## Searching crystals of four elements for a wanted mean nearest-neighbour distance

Which of 12 crystals of four elements has a mean nearest-neighbour distance of 2.967 Å, within 0.030 Å? To answer this, we run PET-OMat-S calculations in UPET, one candidate at a time. We already know the mean atomic mass of all candidates, as the following table shows.

| candidate | structure | mean atomic mass (u) |
|---|---|---|
| VCuGe2O6 | R3 | 35.57 |
| ScTaSbP | P-6m2 | 94.66 |
| AlGa3Sb2As2 | Cm | 78.69 |
| NaBiPI | R3m | 97.46 |
| Pt3RuSiGe3 | Pm | 116.54 |
| Si4Ge5Pb2C | P3m1 | 75.16 |
| TlSn2SbO6 | Amm2 | 65.96 |
| Ca2LaTaO6 | I4/m | 49.60 |
| Al4Ga2As5P | P3m1 | 54.41 |
| Zr3HfNb2N6 | P3m1 | 60.17 |
| MnFeCoGe | F-43m | 60.59 |
| ZnAlInO4 | Imma | 38.74 |

Earlier results show a trend for crystals of four elements. When their mean atomic mass is higher, their mean nearest-neighbour distance is mostly larger as well, so I let this guide the choice.

For the first candidate, MnFeCoGe, we obtain 2.465 Å. Because the result is too low, we move to a higher mean atomic mass and choose NaBiPI (97.46 u). Its result is 2.957 Å. The search stops here, after two runs, because this crystal meets the target closely enough.